On the share of Cu replaced by Au needed for a given lattice parameter c in NiCu (R-3m)

For NiCu (R-3m), the aim is a lattice parameter c of 12.4343 Å, within 0.0100 Å, and the share of Cu replaced by Au needed for it is sought through calculations with EAM in LAMMPS. Runs could be performed at 0, 6.25, 12.5 and 25 % and at no other settings.

The search begins at 25 %, which gives 12.5883 Å.

With the first run placed at the extreme end of the range and its result too high, the search could only move in one direction. 6.25 % was therefore tried next, giving 12.4389 Å.

That result is within the tolerance, and no further runs were needed.